The goal here is to find, among 9 crystals that contain hafnium, one with a Debye temperature of 432 K, within 10 K. Candidates were calculated one after another with PBEsol in VASP.

Below, each candidate is listed with its volume per atom as found in earlier calculations.

| candidate | volume per atom (Å³) |
|---|---|
| Hf2GaC (R-3m) | 15.81 |
| Zr2HfN3 (I4/mmm) | 11.65 |
| ZrHf3Al2C2 (P3m1) | 16.45 |
| HfSe (NiAs type) | 18.61 |
| Ba2HfO4 (I4/mmm) | 16.49 |
| Sr2HfPbO6 (Fm-3m) | 14.37 |
| HfMoC2 (P4/mmm) | 11.07 |
| HfTiSe4 (P2_1/m) | 21.05 |
| Mg2HfSiAs4 (I-4) | 25.36 |

The choice is guided by earlier results for crystals that contain hafnium. In these, crystals with a larger volume per atom mostly have a lower Debye temperature.

Starting with Mg2HfSiAs4, the calculated Debye temperature is 205 K. The value falls short, which points to a crystal with a smaller volume per atom. Next is HfSe (18.61 Å³), giving 354 K. A straight line through the last two results puts the target at a volume per atom of about 15.08 Å³. Of the crystals left, Sr2HfPbO6 comes nearest (14.37 Å³), and it gives 428 K. So this is the crystal we were after, and no further candidates need checking.